Which of 9 films with (110) faces has an ionisation energy of 6.04 eV, within 0.07 eV? The ionisation energy is calculated with HSE06@PBE in GPAW, one candidate at a time. The structures used here are those relaxed with PBEsol. The band gap of each candidate is known from earlier calculations:

```
candidate     crystal structure                    film  band gap (eV)
GaAlP2(110)               I-42d                   7.7 Å            2.0
ZnS(110)            zinc blende                  15.1 Å            3.5
InAlN2(110)               I-42d                   5.0 Å            1.8
Mg3Te2S(110)                  –  12 Å, S at the surface            1.3
ZnTe(110)           zinc blende                   6.4 Å            2.2
SiCO4(110)               C222_1                   4.4 Å            8.4
NaSi2N3(110)             Cmc2_1                   4.8 Å            3.9
AlAgSe2(110)              I-42d                  10.4 Å            2.7
ZnSe2(110)                 Pa-3                   6.6 Å            1.6
```

In earlier results for films with (110) faces, the ionisation energy is mostly higher where the band gap is larger. Candidates are chosen accordingly.

First candidate: AlAgSe2(110), giving 6.50 eV. The result is too high, so GaAlP2(110) follows, with a smaller band gap of 2.0 eV. It yields 6.03 eV. With the result inside the tolerance of the target, this crystal is the one sought. The search took two runs.